We wanted to find the thickness of a film with (11-20) faces at which CaGaGeH (P3m1) had an ionisation energy of 4.061 eV, give or take 0.005 eV. For that we ran PBE in VASP 6.6.1. Only the settings 4.2, 6.2, 8.3 and 10.4 Å are admissible for the calculations.

To begin with we ran at 8.3 Å, and the result was 4.151 eV. The value so far was too high. One point could not tell us the direction, so a second run at 4.2 Å was needed, and it gave 4.064 eV. That was within the tolerance, so we stopped there.